**Locating a given band gap among crystals that contain gallium**

Among 14 crystals that contain gallium, a crystal with a band gap of 3.00 eV, to within 0.10 eV, was sought. Candidates were calculated one after another with PBE0, using the unnamed code. Structural relaxation had been carried out separately, with PBE, prior to these calculations. The mean atomic mass of each candidate was already known and is listed in the following table.

```
candidate       structure  mean atomic mass (u)
ScAl3Ga2N6           C2/m                  29.1
LuSc3Al2Ga2O12         R3                  34.8
Sc2Ga2InN5             Cm                  41.4
GaCuTe2             I-42d                  97.1
YSc2Al2GaN6            C2                  32.2
Sc3GaN4              Cmmm                  32.6
YAlGaN3              P3m1                  37.9
YAl4GaN6               C2                  29.2
Al3Ga2BN6              Cm                  26.3
ScGa3O6                R3                  35.0
Al2Ga3P5              R3m                  41.8
Al2Ga3SbAs4          Imm2                  68.5
Ga2InAs2P            P3m1                  72.5
Ga4As3P               R3m                  66.8
```

For crystals that contain gallium, previous results indicated that the mean atomic mass and the band gap mostly moved in opposite directions, those with a higher mean atomic mass having a smaller band gap. This informed the selection.

The first calculation, for Sc2Ga2InN5, yielded 3.46 eV. To lower the result, a candidate with a higher mean atomic mass was selected, namely Al2Ga3P5 (41.8 u). It gave 2.96 eV. The crystal was therefore the one sought, and the search concluded.